At which biaxial strain in the (0001) plane does the mean nearest-neighbour distance of MoTeSe (P-3m1) reach 2.615 Å, within 0.001 Å? Calculations with PBE+D3(BJ) in VASP 6.6.1 answer this. We can compute results at 0, +1, +2 and +3 %, and at no other setting.

We start at 0 %. The result is 2.597 Å. The current result is too low. Because stretching a crystal usually moves its atoms apart, the search turned to +2 %, which gave 2.611 Å.

A linear estimate from the last two runs points to about +2.6 %. We run the closest setting, +3 %, and get 2.618 Å. Two neighbouring settings, +2 % and +3 %, bracket the target of 2.615 Å. Their results both fall outside the tolerance. No other settings lie between them. The best is +3 %, with 2.618 Å. Interpolating in a straight line gives about +2.6 %.